The task is to find the biaxial strain in the (0001) plane at which the volume per atom of AlGaPN (P3m1) reaches 15.3 Å³, within 0.1 Å³. We answer this with r2SCAN calculations in VASP 6.6.1. In this workflow the setting can take the values -2, -1, 0, +1 and +2 % and nothing in between.

At 0 %, the first calculation gives 15.1 Å³.

The next run uses +1 %. It was chosen because the value so far is too low and because stretching a crystal usually gives it more volume. The result is 15.3 Å³.

The result is within the tolerance, which ends the search.